## The elastic constant C11 of crystals of space group P3m1: finding a suitable crystal

Which of 13 crystals of space group P3m1 has an elastic constant C11 of 331 GPa, within 10 GPa? To answer this, we calculate the elastic constant C11 of one candidate after another with PBE in VASP. For each candidate, the mean nearest-neighbour distance has already been calculated. The table gives these values.

| candidate | mean nearest-neighbour distance (Å) |
|---|---|
| AlIn5P6 | 2.524 |
| Zn3HgSeS3 | 2.404 |
| Pb2SbI | 3.194 |
| InBAsN | 1.854 |
| Ga2InAs2P | 2.497 |
| Hg4Te3Se | 2.819 |
| Mg2ZnTe2S | 2.603 |
| Si3SnC4 | 1.916 |
| Al2Ga2PN3 | 1.999 |
| Ga3AlN4 | 1.942 |
| AlCoCu | 2.498 |
| SnPb2SeS2 | 2.985 |
| GaBPN | 1.786 |

Since earlier results for crystals of space group P3m1 show that a larger mean nearest-neighbour distance mostly accompanies a lower elastic constant C11, we let the mean nearest-neighbour distance guide the choice.

1. The first candidate is AlIn5P6. Its elastic constant C11 comes out as 114 GPa.
2. The value lies below the target, which points to a crystal with a smaller mean nearest-neighbour distance. For GaBPN, with 1.786 Å, the result is 335 GPa.

This meets the requirement, and the search is complete after two runs.